Among 15 crystals that contain cobalt, we look for one with a density of 5.964 g/cm³, within 0.200 g/cm³, calculating each candidate separately with PBE in VASP 6.6.1. Each candidate is listed here with its mean atomic mass, which needs no new calculation.

```
candidate	structure	mean atomic mass (u)
Fe2CoO4	F-43m	34
CoSi2	P6/mmm	38
K2CoAgF6	Fm-3m	36
CoRh2Ir	Pmm2	114
Ti2Co	antifluorite	52
Zr4CoPt3Si4	Pm	93
AlCo	P2_13	43
Co5Cu2Ag	Pm	66
FeCo2Ni4Pt	P4mm	75
LuCo3P2	P6/mmm	69
Al3CoRu2	P-3m1	57
TaAlCoRh	P4mm	92
Fe4Co3Ni	Im-3m	57
MnFeCo3Ni3	P-4m2	58
MnCoCu3Pd3	Pmm2	78
```

Earlier results for crystals that contain cobalt show that those with a higher mean atomic mass mostly have a higher density. This guides the choice of candidates.

We start with Zr4CoPt3Si4, which gives 9.621 g/cm³.

The result lies above the target. The next candidate therefore has a lower mean atomic mass: Co5Cu2Ag, at 66 u, which gives 9.110 g/cm³.

Too high. A lower mean atomic mass should help, so CoSi2 (38 u) comes next and yields 5.101 g/cm³.

A linear estimate based on the last two results points to a mean atomic mass of about 44 u, and AlCo, the nearest remaining candidate at 43 u, yields 5.893 g/cm³.

This crystal meets the target within the tolerance, which ends the search after four runs.